### Finding a crystal with a given minimum direct gap among crystals that contain chlorine

Among 11 crystals that contain chlorine, we look for a minimum direct gap of 5.5 eV within 0.1 eV. Candidates are run one after another with LDA (VWN) in FLEUR MaX-R8.1. All crystal structures used here come from an earlier relaxation with rev-vdW-DF2. Below, every candidate appears with its known mean atomic mass.

\begin{tabular}{lrr}
\hline
candidate & structure & mean atomic mass (u) \\
\hline
CdPtCl6 & R-3m & 65 \\
HfCdCl6 & R-3m & 63 \\
PtBrCl & Cc & 103 \\
LaAgNCl & R3m & 74 \\
Ga2PCl & R3m & 51 \\
CdSnCl4 & C2/m & 62 \\
In2ICl & Amm2 & 98 \\
AuBiNCl & R3m & 114 \\
LiCl & I4/mmm & 21 \\
BiTeCl & P6\_3mc & 124 \\
HgCl & I4/mmm & 118 \\
\hline
\end{tabular}

Earlier results for crystals that contain chlorine show that those with a higher mean atomic mass mostly have a smaller minimum direct gap. This guides the choice of candidates. For In2ICl, the first candidate, the result is 1.2 eV. Too low. Moving to a lower mean atomic mass, we try LiCl (21 u) and get 5.5 eV. That matches the target of 5.5 eV, and the search among crystals stops here.